Task: find the biaxial strain in the (010) plane at which the mean nearest-neighbour distance of WMoTeS3 (Imm2) reaches 2.450 Å, within 0.001 Å. Calculations with PBE+D3(BJ) in VASP answer this. At -2.25, -1.5, -0.75 and 0 % a run is possible, and at no other setting.

At 0 %, the first result is 2.455 Å. Because stretching a crystal usually moves its atoms apart, a value that is too high calls for a move toward -1.5 %. There the result is 2.446 Å. Drawing a straight line through the last two results puts the target at about -0.83 %. The run at -0.75 %, the nearest setting, gives 2.450 Å. Here the search ends, since the result is within the tolerance.

All runs described above are listed below in the order they were made.

```
strain (%),mean nearest-neighbour distance (Å)
0,2.455
-1.5,2.446
-0.75,2.450
```